At which biaxial strain in the (001) plane does the minimum direct gap of SrTiO3 (cubic perovskite) reach 3.53 eV, within 0.01 eV? Calculations with HSE06 in VASP can answer this. A separate method, PBEsol, was used earlier to relax the crystal structures. Runs were possible at a fixed set of settings only. These were 0, +1, +2 and +3 %.

A first calculation at 0 % gives 3.62 eV.

A value that is too high at an end of the range leaves just one direction to go. So the search moves to +2 %. This run gives 3.53 eV.

The target is reached, and the search ends after two runs.